**Finding the strain along [010] under uniaxial stress that gives Y2TaNbO8 (C2) a chosen transverse strain**

What strain along [010] under uniaxial stress brings the transverse strain of Y2TaNbO8 (C2) to -0.6 %? We accept anything within 0.1 % and find it with PBE calculations in GPAW. The settings we can run are -3, -1.5, +1.5 and +3 %, and those are the only ones available to us.

The first run is at -1.5 %, and it gives 0.3 %. Here the physics tells us where to go: a crystal that is stretched in one direction usually shrinks across it. Our value is too high, so we step to +1.5 % and get -0.3 %. A straight line through the two most recent points crosses the target at about +3.0 %. Running at the nearest setting, +3 %, gives -0.6 %. That is within the tolerance of the target, so the search ends here.